**Selecting among crystals of two elements by maximum zone-centre phonon frequency without LO shift**

Which of 10 crystals of two elements has a maximum zone-centre phonon frequency without LO shift of 242.08 cm⁻¹, within 20.00 cm⁻¹? The maximum zone-centre phonon frequency without LO shift is calculated with r2SCAN in the unnamed plane-wave code, one candidate at a time. Previous calculations supply the mean nearest-neighbour distance for all candidates. They are collected in the following table.

| candidate | mean nearest-neighbour distance (Å) |
|---|---|
| ZnAl (R-3m) | 2.7309 |
| ZnS (P3m1) | 2.3335 |
| BeS (zinc blende) | 2.1082 |
| Ru2Ge3 (I4/mmm) | 2.5910 |
| SnBi (I-4m2) | 3.1820 |
| TiB2 (P6/mmm) | 1.9562 |
| Li2O (antifluorite) | 1.9800 |
| IrS2 (rutile) | 2.3280 |
| Cu2Mo (P6/mmm) | 2.4521 |
| Ta2B (CdI2 type) | 2.2472 |

For crystals of two elements, earlier results link mean nearest-neighbour distance and maximum zone-centre phonon frequency without LO shift: where the mean nearest-neighbour distance is larger, the maximum zone-centre phonon frequency without LO shift is mostly lower. This trend guides the choice. Starting with Li2O, the maximum zone-centre phonon frequency without LO shift comes out as 550.59 cm⁻¹. This is too high, so the next candidate has a larger mean nearest-neighbour distance: Ru2Ge3, at 2.5910 Å. It gives 250.13 cm⁻¹. The match is within the tolerance, so the search over crystals is complete.